I ask at which share of P replaced by As the band gap of GaP (zinc blende) reaches 0.60 eV, within 0.06 eV, and answer this with PBE calculations in VASP 6.6.1. Only the settings 0, 25, 50, 75 and 100 % could be computed, so the answer has to be chosen from among them.

A first calculation at 25 % results in 1.16 eV. This is too high, and a single run does not show which direction to take, so I run a second calculation at 0 %. It gives 1.58 eV. From a linear estimate based on the last two runs, I expect the target near 58 %. I run the closest available setting, 50 %, and obtain 0.80 eV. The change was in the right direction yet too small. I move further, to 75 %, and obtain 0.48 eV. Neither 50 % nor 75 % reaches 0.60 eV within the tolerance, although these neighbouring settings enclose it. I therefore report 75 %, whose result of 0.48 eV is the closest. From a linear interpolation between the two results, the target would be met at about 66 %.